For MnSe (Cmc2_1), the strain along [010] under uniaxial stress is sought at which the volume per atom equals 23.033 Å³ within 0.010 Å³. The search uses PBEsol as implemented in GPAW 26.7.0. The available runs are restricted to -2, -1, 0, +1 and +2 %.

The search begins at 0 %, where the value is 23.099 Å³. The value so far is too high. Since stretching a crystal usually gives it more volume, the next setting lies on the side this indicates, and -2 % gives 22.946 Å³. A straight line through the last two runs reaches the target at about -0.9 %. The nearest available setting is -1 %, which gives 23.029 Å³. This is within tolerance of the target, so the search ends here.